# Finding a crystal with a set band gap among crystals of two elements

The task is to find which of 12 crystals of two elements has a band gap of 0.97 eV, within 0.20 eV. The band gap is calculated one candidate at a time with r2SCAN in the unnamed code. For the crystal structures, a relaxation with another method, rVV10, was done first.

The table below gives the mean atomic mass of each candidate, which was known in advance.

```
candidate	structure	mean atomic mass (u)
GaP	P6_3/mmc	50.35
ZrTe2	Pa-3	115.47
PdTe2	Pbca	120.54
GeTe	Ibam	100.11
BN	P6_3/mmc	12.41
In3Ge2	R-3m	97.94
BN	P-6m2	12.41
Bi3As	Cm	175.47
PbS	rock salt	119.63
AsP3	Cm	41.96
SiC	zinc blende	20.05
GeTe	R3m	100.11
```

For crystals of two elements, earlier results suggest a trend: the mean atomic mass and the band gap tend to move in opposite directions, so those with a higher mean atomic mass mostly have a smaller band gap. This guides which one to pick.

For the first run I took BN (P-6m2), and the result is 4.86 eV.

That is too high, so the next candidate should have a higher mean atomic mass: PdTe2, with a mean atomic mass of 120.54 u. It gives 0.00 eV.

A straight line through the last two results puts the target at a mean atomic mass of about 98.96 u. Of the crystals left, In3Ge2 comes nearest (97.94 u), and it gives 0.00 eV.

Since the value falls short, the next candidate is GaP, whose mean atomic mass of 50.35 u is lower. The result is 0.90 eV.

That is close enough to 0.97 eV, so the search stops with this crystal.